Our aim is a crystal with a formation energy of −1.65 eV/atom, within 0.10 eV/atom, among 16 crystals of space group P4/mmm. We calculate candidates one after the other with SevenNet-l3i5 in SevenNet. Earlier calculations give the mean nearest-neighbour distance for each candidate, as the table lists.

| candidate | mean nearest-neighbour distance (Å) |
|---|---|
| Ba2ScBiO6 | 2.279 |
| Mg4GeSn | 2.830 |
| Ba2ScTaO6 | 2.191 |
| Hf5Nb3C8 | 2.265 |
| Mg3Ag2P2Te | 2.804 |
| TiPbSeO2 | 2.288 |
| KCuF2 | 2.505 |
| CsLiTa2O6 | 2.187 |
| Al5Cu | 2.732 |
| ZrCrN2 | 2.201 |
| Ba3HfNb2O9 | 2.253 |
| AlNi5As | 2.410 |
| TaCo2Ir | 2.635 |
| TiPb3O6 | 2.168 |
| BaSrTi2Se6 | 2.733 |
| MgCdS2 | 2.696 |

The search relies on earlier results for crystals of space group P4/mmm, in which a larger mean nearest-neighbour distance mostly comes with a higher formation energy.

1. For MgCdS2, the first candidate, we get −0.93 eV/atom.
2. We are above the target and move to a smaller mean nearest-neighbour distance: KCuF2, at 2.505 Å, yields −1.69 eV/atom.

The result identifies this crystal as the one sought, which completes the search.